**Adjustment of biaxial strain in the (001) plane to reach the required strain normal to the plane of Ba2Bi2O5 (P2_1/c)**

Objective: find the biaxial strain in the (001) plane at which the strain normal to the plane of Ba2Bi2O5 (P2_1/c) reaches -2.27 %, within 0.20 %. Method: r2SCAN calculations in VASP 6.6.1. Calculations can be carried out for -2.4, -1.2, +1.2 and +2.4 % only, and at no other setting.

The first run, at -1.2 %, gives 1.16 %. Status: too high. Because a crystal that is stretched in a plane usually gets thinner across it, the search moves to +1.2 %, which yields -1.10 %. From a straight line through the two latest results, the target falls at roughly +2.4 %. The closest available setting is +2.4 %. It yields -2.13 %. This satisfies the tolerance, so no further runs are needed. Total: three runs.

The runs are summarized below in the sequence in which they were carried out.

| strain (%) | normal strain (%) |
|---|---|
| -1.2 | 1.16 |
| 1.2 | -1.10 |
| 2.4 | -2.13 |